Among 10 crystals that contain iron, which one has a volume per atom of 16.9 Å³, within 0.3 Å³? We calculate the volume per atom one candidate at a time with PBE in VASP 6.6.1. For every candidate the mean atomic mass is already known, and here it is:

```
candidate    structure  mean atomic mass (u)
GdFePt            Imma                   136
ZnFe6Ge           P2/m                    59
Fe7Re2Mo4         R-3m                    88
CrFe3P2             Pm                    47
Fe20W3C6         Fm-3m                    60
CrFe11Si4         R-3m                    49
Tm6Fe6P17        I-43m                    65
LuFeGe            Pnma                   101
Nb2V2Fe2Sn5       Ibam                    90
LuV2Fe10          Immm                    64
```

Earlier results for crystals that contain iron show that a higher mean atomic mass mostly goes with a larger volume per atom, and we use that to pick the next candidate. The first calculation is for CrFe3P2, and the result is 11.1 Å³. Since that is too low, LuFeGe, with a higher mean atomic mass of 101 u, is next. Result: 17.1 Å³. So this is the crystal we were looking for.